## Locating the pressure at which TaSbO5 (I4mm) attains a prescribed lattice parameter c

For TaSbO5 (I4mm), the aim is to find the pressure at which the lattice parameter c comes to 9.18 Å within 0.01 Å. Calculations with PET-OMat-S, carried out in UPET 0.3.1, settle the matter. Only the settings 0, 1.5, 3 and 4.5 GPa are open to calculation, which means that the value in question has to be located within this fixed set.

Starting at 0 GPa, one obtains 9.28 Å. It is known that pressure usually shortens the lattice parameters. With the current value too high, this fixes the side on which the search must continue, and the run with 1.5 GPa returned 9.18 Å. That is close enough to 9.18 Å, so no further run is needed.